**Adjusting the share of As replaced by P to set the density of AlAs (zinc blende)**

Calculations with PBEsol in the unnamed code were made to find at which share of As replaced by P the density of AlAs (zinc blende) would come to 3.7 g/cm³, with a tolerance of 0.1 g/cm³. Calculations could be performed at 0, 25, 50, 75 and 100 %, and at these settings alone.

The first run, at 50 %, gave 3.1 g/cm³. As the result lay below the target and the direction was not yet known, a second run was made at 75 %. This gave 2.7 g/cm³. Going the other way, to 0 %, gave 3.7 g/cm³, since the last step had led away from the target. Since the value was within the tolerance, the search concluded, having required three runs in all.